Looking through crystals of space group P6_3/mmc for the right density

Goal: find a crystal among 9 crystals of space group P6_3/mmc with a density of 8.120 g/cm³ ± 0.300 g/cm³. Each candidate gets its own PBEsol run in VASP. The candidates, with their mean atomic mass, which is known already:

| candidate | mean atomic mass (u) |
|---|---|
| Ti3AlN2 | 33.1 |
| ZrCd2 | 105.3 |
| ZnSe | 72.2 |
| WMoC2 | 76.0 |
| HfTa3C2 | 124.2 |
| K2LiAs | 40.0 |
| SrCuSb | 91.0 |
| Al5Co2 | 36.1 |
| InNi2 | 77.4 |

Guide for the choice: in earlier results for crystals of space group P6_3/mmc, those with a higher mean atomic mass mostly also have a higher density.

First candidate: ZnSe. Its density comes out at 5.390 g/cm³. That's too low, so next is a crystal with a higher mean atomic mass: SrCuSb, at 91.0 u. It gives 5.978 g/cm³. The result is below the target, so the next candidate should have a higher mean atomic mass. ZrCd2 has 105.3 u and comes out at 8.528 g/cm³. Nothing found after three runs. The goal was 8.120 g/cm³, and the results point to a mean atomic mass somewhere between 91.0 u and 105.3 u. No candidate left to try sits in that range. The nearest value came from ZrCd2, with 8.528 g/cm³.